## Locating the biaxial strain in the (111) plane at which BaSrTi2O6 (Fm-3m) attains a given mean nearest-neighbour distance

Using LAMMPS 22 Jul 2025 with rigid-ion Morse, we determine the biaxial strain in the (111) plane at which the mean nearest-neighbour distance of BaSrTi2O6 (Fm-3m) comes to 2.137 Å, allowing a tolerance of 0.002 Å. Runs are limited to -1.5, -0.75, 0, +0.75 and +1.5 %, and no intermediate settings are available.

At 0 %, the starting point, the result is 2.146 Å. Physically, stretching a crystal usually moves its atoms apart. As the value so far is too high, the next run was made with −1.5 %, which yields 2.126 Å. A linear estimate from the last two results places the target near −0.67 %. We therefore run at −0.75 %, the closest available setting, and obtain 2.136 Å. The result is within the tolerance of the target value, so no further runs are needed.